## Matching a wanted band gap within crystals that contain gallium

The aim is to find, among 10 crystals that contain gallium, one with a band gap of 1.4 eV to within 0.1 eV. Each candidate is calculated in turn with WC in Quantum ESPRESSO 7.5. The crystal structures had been relaxed with PBEsol before these calculations.

The mean atomic masses of the candidates, known in advance, are:

| candidate | structure | mean atomic mass (u) |
|---|---|---|
| Ga2PN | P3m1 | 46.11 |
| MgGaInO4 | R3m | 38.98 |
| GaInSb2 | P3m1 | 107.02 |
| Y4AlGaIn4N10 | P2/m | 52.58 |
| KGaGeO4 | P6_3 | 35.06 |
| YGaO3 | P3m1 | 41.33 |
| GaInO3 | R-3 | 46.51 |
| LaSc5GaN7 | Cm | 37.96 |
| GaInSbP | R3m | 84.32 |
| GaInSbP | Cm | 84.32 |

Among crystals that contain gallium, a higher mean atomic mass has mostly gone with a smaller band gap in earlier results, and the search uses this as a guide.

The calculation for GaInO3, the first candidate, yields a band gap of 1.6 eV. Since the value is above the target, we turn to Y4AlGaIn4N10, with a higher mean atomic mass of 52.58 u. It returns 1.3 eV. This is within the tolerance, so this crystal is the one sought.